Finding the pressure that sets the volume per atom of LiZnP (half-Heusler)

We wish to know the pressure at which the volume per atom of LiZnP (half-Heusler) comes to 13.48 Å³, give or take 0.08 Å³. Calculations with PBEsol+D3(BJ), carried out in GPAW 26.7.0, will settle the question. Only the settings 0, 4, 8 and 12 GPa can be computed. Intermediate values are not available.

Starting at 0 GPa, the result is 14.65 Å³. As the current value is too high and pressure lowers the volume per atom, the search moves to 8 GPa. This gives 13.45 Å³. This meets the target of 13.48 Å³ within the tolerance, and the search ends after two runs.